We have 12 crystals of space group P3m1 that contain sulfur. We want one with a transverse speed of sound of 2.06 km/s, give or take 0.09 km/s. Each candidate is calculated separately with PET-OMAD-S in UPET 0.3.1.

Earlier calculations give the mean nearest-neighbour distance of each candidate. The table below lists these values.

| candidate | mean nearest-neighbour distance (Å) |
|---|---|
| Hg3Te2S | 2.6803 |
| ZnBeS2 | 2.1551 |
| SnPbSeS | 2.8981 |
| Cd4Hg2Se5S | 2.6133 |
| In2CS | 2.2765 |
| Ga2CS | 2.0658 |
| MgCd2S3 | 2.4828 |
| Mg3CdTeS3 | 2.5006 |
| Zn3BeSeS3 | 2.2498 |
| Al2CS | 2.0354 |
| Zn3Hg3Se5S | 2.4936 |
| MgHgS2 | 2.4753 |

For crystals of space group P3m1 that contain sulfur, a larger mean nearest-neighbour distance mostly goes with a lower transverse speed of sound. Earlier results show this. It helps us pick the next candidate. Our first choice is In2CS. For it we obtain 2.42 km/s. This result is too high. So we pick a crystal with a larger mean nearest-neighbour distance. We choose MgCd2S3, whose mean nearest-neighbour distance is 2.4828 Å. It gives 2.04 km/s. So this crystal matches the target of 2.06 km/s. We can stop the search now.